This search asks which strain along [100] under uniaxial stress gives Ba2ZrTiO6 (Amm2) a band gap of 2.676 eV, within 0.004 eV. The calculations are done with LDA in Quantum ESPRESSO 7.5. Structural relaxation was done in a separate step with PBE, ahead of these calculations. Runs can be done at -1, -0.5, 0, +0.5 and +1 %, but not at any setting in between or beyond.

Our starting point is 0 %, which gives 2.716 eV.
The value is above the target, but one run alone cannot tell us which way to move. A second run at −0.5 % gives 2.737 eV.
From a straight line through the two latest results, the target should be reached at about +0.95 %. Running at +1 %, the nearest option, gives 2.677 eV.
This lies within the tolerance, and we stop here after three runs.